Target: a minimum direct gap of 5.058 eV within 0.100 eV. Candidates: 13 crystals that contain tantalum. Calculations: SCAN, GPAW, one at a time. The geometries used here come from a relaxation with PBEsol. The table gives the known mean atomic mass of each candidate.

```
candidate,structure,mean atomic mass (u)
RbLiTa2O6,Pmm2,55
LuTaO4,P-4m2,70
LiTaO3,R3c,47
Sr2YTaF12,C222,42
TaZn2BAs4,I-4,78
Y3TaO7,Cmcm,51
NaLiTa2O6,R3,49
LuTaO4,Cmmm,70
LaTaO4,P-4m2,64
Cs2TaNbO6,Fm-3m,64
YTaO4,P-4m2,56
TaAlO4,P-4m2,45
TaCoSn,half-Heusler,120
```

Trend for crystals that contain tantalum from earlier results: higher mean atomic mass, mostly smaller minimum direct gap. The candidates are chosen accordingly. First, TaAlO4. Result: 3.465 eV. Too low. Next candidate, lower in mean atomic mass: Sr2YTaF12 (42 u), with 5.102 eV. The target is 5.058 eV, and this crystal meets it. Total: two runs.